Which of these 13 crystals of two elements has a longitudinal speed of sound of 6.36 km/s, give or take 0.10 km/s? We work through them one by one with PBE runs in CP2K. Here is the mean atomic mass for every candidate, known before the search:

| candidate | structure | mean atomic mass (u) |
|---|---|---|
| LaIn3 | Cu3Au type | 120.8 |
| AlNi3 | Cu3Au type | 50.8 |
| TaGe | rock salt | 126.8 |
| TiW2 | I4/mmm | 138.5 |
| GaRu | CsCl type | 85.4 |
| MoPb2 | P6_222 | 170.1 |
| RuGe | CsCl type | 86.8 |
| TlI | rock salt | 165.6 |
| WPb2 | P6_422 | 199.4 |
| GaPt3 | Cu3Au type | 163.7 |
| Al2Ru | antifluorite | 51.7 |
| TiC | zinc blende | 29.9 |
| ZnPt3 | Cu3Au type | 162.7 |

The choice is guided by earlier results for crystals of two elements, where a higher mean atomic mass mostly came with a lower longitudinal speed of sound. First candidate: RuGe, with a longitudinal speed of sound of 5.37 km/s. That falls short. Trying a lower mean atomic mass with Al2Ru (51.7 u) gives 5.93 km/s. Below target. Next is TiC, with a lower mean atomic mass (29.9 u). Result: 7.68 km/s. A straight line through the last two results puts the target at a mean atomic mass of about 46.3 u. Of those left, AlNi3 (50.8 u) is closest, and it gives 6.36 km/s. This is the crystal we were looking for, found after four runs.